### Screening of crystals of space group Pm for a chosen value of the volume per atom

This search targets a volume per atom of 14.246 Å³ (within 0.500 Å³) among 13 crystals of space group Pm. I calculate candidates one by one with PBEsol in GPAW. The mean atomic mass is already known for every candidate and is listed below.

| candidate | mean atomic mass (u) |
|---|---|
| Pd2Pt2Si3Ge | 95.0 |
| Si5Ge3SnC3 | 42.8 |
| Pt3IrGe4 | 133.5 |
| ZnAl2SiN4 | 25.4 |
| Ni3PdGe4 | 71.6 |
| Si2Ge3SnN8 | 36.1 |
| ZrTi3Si3Ge | 49.0 |
| Zr2HfIn3C6 | 64.8 |
| CsKGe2Br6 | 79.7 |
| BaTiO3 | 46.6 |
| Al4C2SO | 22.5 |
| Ga4SbAs3 | 78.2 |
| TaNb2PdSi4 | 73.2 |

In earlier results for crystals of space group Pm, candidates with a higher mean atomic mass mostly showed a larger volume per atom. I choose the next candidate accordingly.

I begin with CsKGe2Br6 and find a volume per atom of 34.526 Å³.

The value lies above the target, so I select Al4C2SO, with a lower mean atomic mass of 22.5 u. I find 14.281 Å³.

This crystal is the one sought, as its value is close enough to 14.246 Å³ to meet the tolerance.